## Setting the band gap of PbSnS2 (single layer) through the choice of share of S replaced by Se

We look for the share of S replaced by Se that brings the band gap of PbSnS2 (single layer) to 1.33 eV, to within 0.02 eV, with PW91 calculations run in VASP 6.6.1. Structures were relaxed beforehand with PBEsol. The available settings are 0, 25, 50, 75 and 100 %, and no others.

At 75 %, the first result is 1.08 eV. The value falls short of the target. To find the direction, a second run is made at 25 %. It gives 1.34 eV. That meets the target 1.33 eV within the tolerance. Search complete after two runs. Exactly 1.33 eV would require about 26.9 %, by interpolation between the runs.